We look among 11 crystals of space group R3m for one whose basal-plane lattice thermal conductivity at 300 K is 18.1 W/(m K), to within 1.0 W/(m K). Each candidate is calculated separately with PBEsol in VASP. For every candidate, the Debye temperature is available from earlier calculations. They are listed below.

| candidate | elastic Debye temperature (K) |
|---|---|
| Al2GaIn2P5 | 384.2 |
| AlInO3 | 587.6 |
| Mg2Cd2HgTe5 | 159.6 |
| InSiP | 358.6 |
| AlBSbAs | 404.7 |
| Al3In2As2P3 | 355.0 |
| Al5Sb3P2 | 339.6 |
| Si3Ge | 522.1 |
| Al3GaInSb5 | 253.4 |
| Ga3In2As2P3 | 325.8 |
| AlIn4As5 | 255.4 |

Among crystals of space group R3m, a higher Debye temperature has mostly gone with a higher basal-plane lattice thermal conductivity at 300 K in earlier results, so the search uses that. The first crystal calculated is Al2GaIn2P5. Result: 33.6 W/(m K). Since that is too high, we pick a crystal with a lower Debye temperature, namely AlIn4As5 at 255.4 K. It gives 17.5 W/(m K). This crystal meets the condition, and the search ends here.